At which pressure does AlRu (CsCl type) reach a lattice parameter a of 2.979 Å, within 0.002 Å? Runs with PBE in Quantum ESPRESSO answer this. The available settings are 0, 2.5, 5 and 7.5 GPa, and no others can be run.

First run at 0 GPa gives 3.003 Å.
As pressure usually shortens the lattice parameters, a value that is too high calls for a step toward 5 GPa. That run gives 2.980 Å.
This result is close enough to 2.979 Å, and the search ends.